A screen of crystals of space group P3m1 that contain fluorine for a target maximum zone-centre phonon frequency without LO shift

We searched 8 crystals of space group P3m1 that contain fluorine for a maximum zone-centre phonon frequency without LO shift of 523.47 cm⁻¹ (within 5.00 cm⁻¹). The maximum zone-centre phonon frequency without LO shift of each candidate was computed in turn with SevenNet-0 in SevenNet 0.13.0. The following table collects the volume per atom for each candidate, as obtained in earlier calculations.

| candidate | volume per atom (Å³) |
|---|---|
| TlAuSnF6 | 16.55 |
| MgHgNF | 15.89 |
| MgZnNF | 14.10 |
| MgCdNF | 15.83 |
| KTlSnF6 | 17.46 |
| Hg2AsF | 23.82 |
| MgCuNF | 13.74 |
| RbTlSnF6 | 18.29 |

For crystals of space group P3m1 that contain fluorine, earlier results indicate that the maximum zone-centre phonon frequency without LO shift is mostly lower where the volume per atom is larger. We rely on this when choosing candidates.

The first candidate is RbTlSnF6, with a maximum zone-centre phonon frequency without LO shift of 516.72 cm⁻¹.

Being below the target, this calls for a candidate with a smaller volume per atom. KTlSnF6, at 17.46 Å³, gives 518.26 cm⁻¹.

The last two results, joined by a straight line, suggest a volume per atom of about 14.65 Å³. Among the remaining crystals, MgZnNF with 14.10 Å³ is closest. Its result is 650.76 cm⁻¹.

Following a straight line through the previous two results, the target lies at a volume per atom of about 17.33 Å³. We therefore take TlAuSnF6, whose volume per atom of 16.55 Å³ is closest among the rest, and obtain 525.55 cm⁻¹.

This meets the target of 523.47 cm⁻¹ within the tolerance, so the search ends with this crystal.